## A search over pressure for a target lattice parameter a in Si4Ge2SnC3 (R3m)

At which pressure does Si4Ge2SnC3 (R3m) reach a lattice parameter a of 3.501 Å, within 0.004 Å? We determine this by PBE calculations with CP2K 2026.2. For this question, only the settings 0, 1.5, 3 and 4.5 GPa are open to us in the runs.

The first run, at 0 GPa, gives 3.510 Å. Known from physics: pressure usually shortens the lattice parameters. With the current value too high, the search moves to 3 GPa and obtains 3.471 Å. The target is enclosed by the runs at 0 GPa and 3 GPa. We therefore take 1.5 GPa, between the two, and obtain 3.490 Å. No available setting meets the tolerance. The target of 3.501 Å falls between the results for the neighbouring settings 0 GPa and 1.5 GPa, yet both miss it by too much. Closest is 0 GPa, which gave 3.510 Å. Interpolating linearly between the two results, the target would be reached at about 0.7 GPa.

Below, the runs described in this section are listed in the order in which they were done.

| pressure (GPa) | a (Å) |
|---|---|
| 0 | 3.510 |
| 3 | 3.471 |
| 1.5 | 3.490 |